## Finding the share of Te replaced by S that gives MgTe (wurtzite) the wanted mean nearest-neighbour distance

Task: find the share of Te replaced by S at which the mean nearest-neighbour distance of MgTe (wurtzite) reaches 2.79 Å, within 0.02 Å. Each trial is a PBEsol calculation in VASP. Runs can only be set up at the following settings: 0, 25, 50, 75 and 100 %.

The search begins at 100 %, which gives 2.44 Å. Since the starting setting was an extreme one and its result came out too low, the search can only move in one direction. Trying 50 % gives 2.54 Å. That moved in the right direction, though not far enough. Going further, to 0 %, gives 2.79 Å. With this, the result is within the tolerance and we stop after three runs.